The search covers 14 crystals of four elements, looking for a minimum direct gap of 2.3 eV with a tolerance of 0.1 eV. Each candidate is calculated separately with r2SCAN in VASP. Earlier calculations provide the volume per atom of all candidates, as summarized below.

| candidate | structure | volume per atom (Å³) |
|---|---|---|
| Na2La2Si3O10 | I4/mmm | 10.731 |
| TiTeH2O6 | R-3 | 8.402 |
| SrCaC2O6 | Pmc2_1 | 12.379 |
| Ba2SrSn3O9 | P4/mmm | 13.910 |
| Al8Sb3As3P2 | P3m1 | 24.606 |
| KGeAsO | R3m | 32.589 |
| K2CuSbBr6 | Fm-3m | 31.635 |
| LiScAg2Cl6 | Fm-3m | 22.954 |
| Y2TaNbO8 | P2 | 12.261 |
| MgAg2SiTe4 | I-4 | 31.218 |
| KLuZr2O6 | Pmm2 | 14.690 |
| NaAlSeS | R3m | 25.408 |
| BaZr2PbO6 | I-42m | 14.512 |
| ZrHf2Pb3O9 | Cmmm | 14.143 |

Earlier results for crystals of four elements show that those with a larger volume per atom mostly have a smaller minimum direct gap, and this guides the choice of candidates.

Calculation starts with KGeAsO, whose minimum direct gap comes out at 1.1 eV.

The next candidate, NaAlSeS, has a smaller volume per atom of 25.408 Å³, chosen because the last result was too low. Its result is 1.5 eV.

Joining the last two points by a straight line gives about 11.046 Å³ as the volume per atom for the target. Among those left, Na2La2Si3O10 at 10.731 Å³ is nearest, with a result of 4.3 eV.

The last two results, taken along a straight line, suggest a volume per atom of roughly 21.215 Å³. Among the candidates left, LiScAg2Cl6 with 22.954 Å³ is the closest match and gives 2.3 eV.

The search therefore ends here, with this crystal as the one sought.